We search for the biaxial strain in the (001) plane that sets the in-plane stress of Fe5Ni (Cmmm) to -2.54 GPa within 0.50 GPa. Each run uses PBE in GPAW. Calculations are available only at -1.5, -0.75, +0.75 and +1.5 %.

Our first run uses +1.5 % and returns 4.50 GPa. The current result is too high. It is known that more stretching needs more tensile stress. This points to -0.75 %, which yields -2.54 GPa. It matches -2.54 GPa within the tolerance. The search ends after two runs.